# Searching over the share of F replaced by Br for a wanted Debye temperature in NaF (rock salt)

The target for NaF (rock salt) is a Debye temperature of 208.8 K, within 10.0 K. The setting to find is the share of F replaced by Br, and vdW-DF-cx calculations in SIESTA 5.4.2 are used for it. Calculations can be done at 0, 25, 50, 75 and 100 % and at no other setting.

Run one is at 75 % and yields 249.6 K.
That is too high. One run alone does not tell which way to go, so the next is at 100 %. It gives 215.7 K.
That is within the tolerance, so the search stops here.